Which of the crystals that contain arsenic has the wanted transverse speed of sound

Target: a transverse speed of sound of 2.6 km/s, give or take 0.1 km/s. Candidates: 11 crystals that contain arsenic. Method: r2SCAN in the unnamed code, one crystal per run. Here is the mean nearest-neighbour distance of each candidate, known from earlier calculations:

| candidate | structure | mean nearest-neighbour distance (Å) |
|---|---|---|
| Mg2AsH | P4/mmm | 2.2731 |
| Ga3As2P | P3m1 | 2.4046 |
| Al6SbAs5 | P3m1 | 2.4717 |
| GaInAs2 | P-4m2 | 2.5175 |
| In2CuAsSe2 | I-4m2 | 2.5298 |
| ZrHfAsC | P4/mmm | 2.5472 |
| In3AsP2 | I-4m2 | 2.5773 |
| AlAs | zinc blende | 2.4586 |
| Al5Sb4As | I-4 | 2.5748 |
| GaAs | zinc blende | 2.4538 |
| AlB2SbAs2 | P3m1 | 2.2117 |

Earlier results for crystals that contain arsenic show that those with a larger mean nearest-neighbour distance mostly have a lower transverse speed of sound. That guides the choice here.

1. We start with Ga3As2P, which gives 3.2 km/s.
2. Above target. Next is In2CuAsSe2, with a larger mean nearest-neighbour distance of 2.5298 Å. Result: 2.1 km/s.
3. A straight line through the last two results puts the target at a mean nearest-neighbour distance of about 2.4729 Å. Of the candidates left, Al6SbAs5 comes nearest, at 2.4717 Å, and gives 3.3 km/s.
4. On a straight line through the last two points, the target needs a mean nearest-neighbour distance of roughly 2.5056 Å. Nearest among those left: GaInAs2, at 2.5175 Å. It gives 2.6 km/s.

That matches the target of 2.6 km/s, so this crystal is the one, found after four runs.